## Screening crystals that contain rubidium for a target volume per atom

This entry follows a search through 10 crystals that contain rubidium for a volume per atom of 36.0 Å³, within 1.0 Å³. Each candidate is calculated in turn with PBE, using VASP 6.6.1.

For each candidate, the mean atomic mass is already available:

```
candidate,structure,mean atomic mass (u)
RbCu2,fluorite,70.9
RbSi,CsCl type,56.8
Rb2Al,rutile,66.0
RbHfC4,F-43m,52.0
Rb2ZrH4,I-42m,38.0
RbNa3Te2,P-3m1,68.3
Rb5AlO4,P-43m,51.8
RbSr,P6/mmm,86.5
Rb3H,Cu3Au type,64.4
Rb2Zn2P,P-3m1,66.5
```

The choice is guided by earlier results for crystals that contain rubidium, where the volume per atom is mostly larger when the mean atomic mass is higher.

A first calculation for Rb2ZrH4 gives a volume per atom of 29.1 Å³. Too low. We move to a higher mean atomic mass and try RbHfC4 (52.0 u), which gives 12.5 Å³. With RbHfC4, the result moved away from the target instead of toward it. The mean atomic mass isn't all that counts, so we go on with the search. Since that is too low, we pick RbNa3Te2, whose mean atomic mass is higher at 68.3 u. Its result is 34.4 Å³. Going by a linear estimate through the last two results, the target needs a mean atomic mass of about 69.5 u. Next is RbCu2, closest at 70.9 u, which gives 36.8 Å³. That fits, so the search stops with this crystal.